**Tuning the band gap of YCl3 (P6_3/m) by strain along [0001] under uniaxial stress**

Calculations with rSCAN in Quantum ESPRESSO 7.5 are used to find at which strain along [0001] under uniaxial stress the band gap of YCl3 (P6_3/m) equals 4.42 eV, within 0.01 eV. All structures used here had previously been relaxed with r2SCAN. Calculations are available only at -2.4, -1.6, -0.8 and 0 %.

The search begins at 0 %, which gives 4.51 eV. The search began at the end of the range of settings, where the result came out too high. This leaves settings on one side only. With -1.6 % the calculation gives 4.42 eV. The result is within the tolerance, and with that the search is complete after two runs.